**On the biaxial strain in the (110) plane required for a given mean nearest-neighbour distance of Na2S (antifluorite)**

I searched for the biaxial strain in the (110) plane that gives Na2S (antifluorite) a mean nearest-neighbour distance of 2.8117 Å, accepting a deviation of 0.0040 Å. All runs used MACE-MPA-0 with MACE 0.3.16. The available settings are limited to -3, -1.5, 0, +1.5 and +3 %, so the answer has to be taken from among these.

At 0 %, the calculation gives 2.8492 Å. Because stretching a crystal usually moves its atoms apart, and the current value is too high, the appropriate next step is −1.5 %. The run there gives 2.8120 Å. The target is met at −1.5 %, where the calculation gives 2.8120 Å. In total, two runs were made.